The aim is the biaxial strain in the (10-10) plane that brings the in-plane stress of RbLaS2 (R-3m) to 1.67 GPa, within 0.20 GPa. Calculations with PBEsol in CP2K answer this. Calculations are available only at -2.4, -1.2, +1.2 and +2.4 %.

We start at -2.4 %, which gives -2.01 GPa.

+1.2 % is chosen next because the value is too low and more stretching needs more tensile stress. It gives 0.90 GPa.

A linear estimate from the last two runs puts the target at about +2.2 %. The nearest setting available is +2.4 %, which gives 1.72 GPa.

The target of 1.67 GPa is thus met within tolerance, after three runs.